### An effective hole mass to order: picking from crystals that contain silicon

Among 9 crystals that contain silicon, we look for one whose effective hole mass is 1.305 mₑ, give or take 0.070 mₑ, using BLYP in SIESTA to calculate one candidate after another. Each candidate's band gap has been calculated before. The values are as follows.

```
candidate          band gap (eV)
SiGeN2O (Cc)               3.314
HfSi3PbO9 (P-6c2)          3.539
ScTaPd2Si2 (R3m)           0.661
Mg3ZnSi4N8 (P1)            3.623
MgZn3Si4N8 (P1)            3.333
SrHfSi3O9 (P-6c2)          4.749
SiGeO4 (P2_1)              3.490
SiO2 (Fddd)                5.507
SiC (wurtzite)             2.710
```

Earlier results for crystals that contain silicon show that those with a larger band gap mostly have a larger effective hole mass. This guides the choice of the next candidate.

For SiC, the first candidate, the result is 0.658 mₑ. The result is too low. Aiming higher, we pick a candidate with a larger band gap, namely Mg3ZnSi4N8 with 3.623 eV, and obtain 1.287 mₑ. That matches the target of 1.305 mₑ within the tolerance, so the search ends with this crystal.